Finding the biaxial strain in the (110) plane that gives ZrCoBi (half-Heusler) a chosen mean nearest-neighbour distance

For ZrCoBi (half-Heusler), which biaxial strain in the (110) plane gives a mean nearest-neighbour distance of 2.6747 Å, within 0.0010 Å? We answer this with calculations in GPAW, using PBE. A run may be requested at 0, +1.5, +3 and +4.5 %, but not at any other setting.

A first calculation at +4.5 % yields 2.6723 Å.

With the first run already at an end of the range and its value too low, there was just one direction left to go. Moving that way to +3 % gave 2.6781 Å. The search ends without a setting that fits. Between +3 % and +4.5 %, which sit next to each other among the available settings, the results bracket 2.6747 Å but both miss the tolerance. The nearer one is +4.5 %, giving 2.6723 Å, and a straight-line estimate places the target at about +3.9 %.